This search looks for the strain along [010] under uniaxial stress that gives SiO2 (C2/c) a band gap of 5.646 eV, to within 0.004 eV. Each run is a PBEsol calculation in VASP. Calculations are available only at -4.5, -3, -1.5 and 0 %.

The first run, at -1.5 %, gives 5.671 eV.

The result is too high. A second run at 0 % shows the direction. It gives 5.645 eV. This is within the tolerance, and the search ended.